The aim is to find the biaxial strain in the (010) plane at which MgZnO2 (Cm) has a mean nearest-neighbour distance of 1.9732 Å, to within 0.0006 Å. Each trial setting is calculated with PBEsol using VASP 6.6.1. Runs are available at -1, -0.5, 0, +0.5 and +1 % and at no other settings.

Starting at 0 %, we get a result of 1.9690 Å.

The value obtained so far is too low. Since stretching a crystal usually moves its atoms apart, the next run uses +1 %, which gives 1.9748 Å.

From the last two results, a linear estimate places the target at roughly +0.72 %. The run at +0.5 %, the nearest available setting, yields 1.9719 Å.

We therefore have to stop without a setting that meets the target. The results for +0.5 % and +1 % bracket the target of 1.9732 Å, but both miss the tolerance. +0.5 % comes closest, giving 1.9719 Å. A straight line between the two results crosses the target at about +0.72 %.